Setting the band gap of ZnSnO3 (R3c) by means of strain along [1-100] under uniaxial stress

This section looks for the strain along [1-100] under uniaxial stress that gives ZnSnO3 (R3c) a band gap of 1.071 eV, within 0.009 eV. All runs use PBEsol in the unnamed code. Calculations are available only at 0, +1.5, +3 and +4.5 %.

The starting point is +3 %. There the value is 1.131 eV. This value is too high. One run does not show which way to go. A second run is therefore made at 0 %. It gives 1.248 eV. A straight line through the last two runs reaches the target at about +4.5 %. The nearest available setting is +4.5 %. It gives 1.067 eV. The result matches the target of 1.071 eV within the tolerance. No further run is needed.

Below, each run appears as one row. The rows follow the order in which the runs were made.

| strain (%) | band gap (eV) |
|---|---|
| 3 | 1.131 |
| 0 | 1.248 |
| 4.5 | 1.067 |